## Setting the biaxial strain in the (010) plane to reach a chosen strain normal to the plane in Si7Ge (C2/m)

This section looks at the strain normal to the plane of Si7Ge (C2/m). We look for the biaxial strain in the (010) plane where it equals -0.3 %, within 0.1 %. All runs use r2SCAN in VASP 6.6.1. The runs are limited to -1.5, -0.75, +0.75 and +1.5 %.

At -0.75 %, the first run gives 0.4 %. The result was too high, so the setting had to change. From physics, a crystal that is stretched in a plane usually gets thinner across it. This points to +0.75 %, which gave -0.3 %. This is within the tolerance of the target, so the search ends.